For 11 crystals that contain scandium, the formation energy is computed one by one with PBEsol using CP2K, until a value of -2.56 eV/atom within 0.10 eV/atom is found. In the following table, the volume per atom known from earlier calculations is shown for each candidate.

| candidate | structure | volume per atom (Å³) |
|---|---|---|
| ScInN2 | Pmmm | 12.0 |
| ScGaAsP | R3m | 24.5 |
| Sc2Ti2O7 | Fd-3m | 10.6 |
| ScNbO4 | I4_1/a | 10.8 |
| ScInO3 | R3c | 12.3 |
| ScAg | CsCl type | 19.4 |
| ScBP2 | C2/m | 14.4 |
| ScInN2 | Pmm2 | 12.0 |
| Sc3In2N5 | C2/m | 11.9 |
| ScAl2InSe6 | R3 | 22.9 |
| ScAlGa2O6 | R3 | 10.0 |

The choice is guided by earlier results for crystals that contain scandium, in which the formation energy is mostly higher where the volume per atom is larger.

The first crystal calculated is ScAl2InSe6, with a formation energy of -0.90 eV/atom. Too high a value calls for a smaller volume per atom, and ScBP2, with 14.4 Å³, is calculated next, yielding -0.68 eV/atom. With ScBP2, the distance to the target increases, so the volume per atom cannot be the only relevant quantity. The search is carried on. As the value lies above the target, ScAlGa2O6 is selected, having a smaller volume per atom of 10.0 Å³. It gives -2.58 eV/atom. The target, -2.56 eV/atom, is met by this crystal, which is therefore the one sought.